Screening crystals that contain indium for a target formation energy

One at a time, candidates from 9 crystals that contain indium are calculated with PBE in GPAW 26.7.0, until one shows a formation energy of -1.93 eV/atom within 0.02 eV/atom.

Earlier calculations provide the mean nearest-neighbour distance for all candidates, shown in the table.

```
candidate    structure  mean nearest-neighbour distance (Å)
Al2InBSb4         P3m1                                2.567
InCuAuSn          P3m1                                2.712
InTlAs2          P-4m2                                2.696
GaInS2            I222                                2.573
In2Cu3Ag3         Pmm2                                2.792
AlGaIn2O6           R3                                1.987
Al3In3Sb4P2         Cm                                2.605
In2SbP            P3m1                                2.654
Al2InSbAs2        P3m1                                2.537
```

Earlier results for crystals that contain indium show that those with a larger mean nearest-neighbour distance mostly have a higher formation energy. This guides the choice of the next candidate.

1. The search starts with In2Cu3Ag3, whose formation energy comes out as 0.03 eV/atom.
2. That is too high, so a crystal with a smaller mean nearest-neighbour distance comes next: AlGaIn2O6, whose mean nearest-neighbour distance is 1.987 Å. It gives -1.92 eV/atom.

That matches the target of -1.93 eV/atom, and the search stops with this crystal.